Shear modulus across crystals of four elements: locating a target value

To find a crystal with a shear modulus of 116 GPa within 3 GPa among 11 crystals of four elements, candidates are calculated one after another with SevenNet-l3i5+D3(BJ) in SevenNet. The table below lists the mean nearest-neighbour distance of every candidate, taken from earlier calculations.

| candidate | mean nearest-neighbour distance (Å) |
|---|---|
| Al3InSbAs3 (Cm) | 2.512 |
| LuScAl2O6 (P-3m1) | 1.919 |
| YTaBr7F (P1) | 2.434 |
| Sc2AlGaSe6 (Cm) | 2.527 |
| Ba2TaGaO6 (Fm-3m) | 2.184 |
| ScAlCu2O4 (C2/m) | 1.884 |
| Cd4SiGeO8 (P2/m) | 1.993 |
| TiSnSe3S (P3m1) | 2.597 |
| SiGeSn2O8 (Cmmm) | 1.869 |
| ZnInTlO4 (R3m) | 2.099 |
| CaMgH4O4 (C2/m) | 1.223 |

For crystals of four elements, earlier results link a larger mean nearest-neighbour distance with a lower shear modulus in most cases, which indicates where to look next.

1. The search opens with Sc2AlGaSe6, at 20 GPa.
2. The next candidate, SiGeSn2O8, has a smaller mean nearest-neighbour distance of 1.869 Å, chosen because the last result was too low. Its result is 114 GPa.

This crystal is the one sought, which ends the search after two runs.